# The transverse speed of sound of crystals that contain antimony: locating a match

Which of 13 crystals that contain antimony has a transverse speed of sound of 3.004 km/s, within 0.100 km/s? We calculate the transverse speed of sound one candidate at a time with PET-OMAD-S in UPET.

The candidates and their known mean atomic masses:

```
candidate      structure  mean atomic mass (u)
GaAuPdSb            P3m1                   124
GaAlSb2             R-3m                    85
Al2InSbAs2         I-4m2                    73
Ga4SbP3            P-43m                    62
Ga3SbP2             P3m1                    65
MgAgSb      half-Heusler                    85
Li7SbO6               R3                    19
MgSiSbAs      I2_12_12_1                    62
Sr6BiSbN2          Fm-3m                    88
KSnSb             P6_3mc                    93
B4SbAs2P            Pmm2                    43
LuPdSb      half-Heusler                   134
Ga7Sb3As4             R3                    82
```

We let earlier results guide the choice: for crystals that contain antimony, the transverse speed of sound is mostly lower where the mean atomic mass is higher.

The search begins with Sr6BiSbN2 and obtains 2.850 km/s.

The value lies below the target, so the next candidate has a lower mean atomic mass: Ga7Sb3As4 at 82 u, giving 2.498 km/s.

Ga7Sb3As4 goes against the rule of thumb and moves away from the target. The mean atomic mass alone does not decide, and we go on. Since the value is too low, we choose Ga4SbP3, with a lower mean atomic mass of 62 u, and obtain 2.955 km/s.

With 2.955 km/s, Ga4SbP3 answers the question after three runs.